# A crystal with a wanted elastic constant C13 among crystals that contain aluminium

Among 11 crystals that contain aluminium, we search for one with an elastic constant C13 of 107.65 GPa within 3.00 GPa, calculating each candidate separately with PET-OMat-S in UPET 0.3.1.

For each candidate, the volume per atom from earlier calculations is listed here.

<table>
<tr><th>candidate</th><th>structure</th><th>volume per atom (Å³)</th></tr>
<tr><td>TiAl2GaAs4</td><td>P-4m2</td><td>24.0</td></tr>
<tr><td>Al2Co5Pt</td><td>R-3m</td><td>12.1</td></tr>
<tr><td>BaSrAl7Ge</td><td>P4mm</td><td>22.9</td></tr>
<tr><td>Al2Ga3Sb2P3</td><td>R3m</td><td>24.4</td></tr>
<tr><td>ZrAlC2</td><td>P4/mmm</td><td>11.7</td></tr>
<tr><td>AlB2Sb2P</td><td>I-4m2</td><td>19.1</td></tr>
<tr><td>Ti2AlCu</td><td>I4/mmm</td><td>15.2</td></tr>
<tr><td>Al5NiRu</td><td>R3m</td><td>14.7</td></tr>
<tr><td>NbAl2Co</td><td>P4/mmm</td><td>14.6</td></tr>
<tr><td>YAl7N8</td><td>P4/mmm</td><td>9.5</td></tr>
<tr><td>LiAlGe</td><td>I4_1md</td><td>20.7</td></tr>
</table>

To guide the choice, we use a trend from earlier results for crystals that contain aluminium: those with a larger volume per atom mostly have a lower elastic constant C13. A first calculation on YAl7N8 returns 136.25 GPa. To bring the value down, NbAl2Co is calculated (volume per atom 14.6 Å³, larger): 118.92 GPa. By a straight line through the two latest results, the target lies near a volume per atom of 17.9 Å³. Trying AlB2Sb2P (19.1 Å³) gives 65.79 GPa. Next, a linear estimate gives a volume per atom of about 15.6 Å³, and Ti2AlCu, with 15.2 Å³, is the closest candidate left. It gives 109.03 GPa. Since this crystal meets the target, the search is complete after four runs.